Adjusting biaxial strain in the (010) plane to reach a set mean nearest-neighbour distance in ZrHf4Ti3O4 (Cm)

The question was which biaxial strain in the (010) plane gave ZrHf4Ti3O4 (Cm) a mean nearest-neighbour distance of 2.1980 Å, within 0.0030 Å. It was answered with calculations using PBEsol in VASP. Calculations could be carried out only at -1.6, -0.8, 0, +0.8 and +1.6 %.

The search began at 0 %, which gave 2.1837 Å. Because stretching a crystal usually moves its atoms apart, a result that was too low indicated which side to search next. The workflow ran +0.8 % and obtained 2.1978 Å. This was within the tolerance of the target, and the search ended after two runs.